Search over strain along [010] under uniaxial stress for a target minimum direct gap in RbTaO3 (C2/m)

Below, the strain along [010] under uniaxial stress is varied for RbTaO3 (C2/m) until its minimum direct gap lies within 0.008 eV of 3.586 eV. The calculations were done in Quantum ESPRESSO with PBEsol. Keep in mind that runs exist for 0, +1.2, +2.4 and +3.6 % only.

The search begins with a run at 0 %. The result is 3.684 eV. The first run was made at an extreme setting, and the result was above the target. Only one side of the range is left to try. With +1.2 % the value is 3.639 eV.

A straight line through the last two runs reaches the target at about +2.6 %. The nearest setting available is +2.4 %, which gives 3.587 eV. The result lies within the tolerance, and no further runs are needed.